For MgH2 (rutile), the pressure is varied until the mean nearest-neighbour distance equals 1.8396 Å within 0.0080 Å. All runs use vdW-DF-C09 in SIESTA 5.4.2. Calculations are possible at 0, 4, 8 and 16 GPa and at no other setting.

The first run is made at 0 GPa. Result: 1.9363 Å. The value so far is too high. Since pressure usually brings the atoms closer together, 8 GPa was run next. It gave 1.8405 Å. This is close enough to the target. The search was completed in two runs.